Among 14 crystals that contain hafnium, a crystal with a formation energy of -1.06 eV/atom ± 0.04 eV/atom is sought. Candidates are calculated one by one with PBE+D3(BJ) in VASP.

The candidates and their mean nearest-neighbour distance, taken from earlier calculations:

| candidate | structure | mean nearest-neighbour distance (Å) |
|---|---|---|
| ZrHfSeS3 | Pm | 2.5596 |
| ZrHfSnSe6 | P3m1 | 2.6919 |
| ZrHf2TeSe5 | Cm | 2.6786 |
| Zr2Hf3S10 | C2/m | 2.5400 |
| ZrHfTiTe6 | P3m1 | 2.8363 |
| ZrHf2Te3Se3 | Cm | 2.7313 |
| ZrHf3Se8 | P-3m1 | 2.6680 |
| HfWO4 | P-6m2 | 2.0865 |
| Zr2HfSnTe8 | P2/m | 2.8799 |
| Hf4Te3Se3S2 | P3m1 | 2.6724 |
| HfWSeS3 | P3m1 | 2.4957 |
| HfSnSe2S2 | Pm | 2.5886 |
| Hf4Te3SeS4 | Cm | 2.6197 |
| Zr3HfP4I4 | P3m1 | 2.6823 |

Among crystals that contain hafnium, a larger mean nearest-neighbour distance mostly goes with a higher formation energy, according to earlier results. The choice of the next candidate follows this trend. Hf4Te3Se3S2 is taken first. Result: -1.22 eV/atom. The result is too low. ZrHf2Te3Se3, with a larger mean nearest-neighbour distance of 2.7313 Å, follows and gives -1.08 eV/atom. With a deviation from -1.06 eV/atom inside the tolerance, this crystal is the one sought.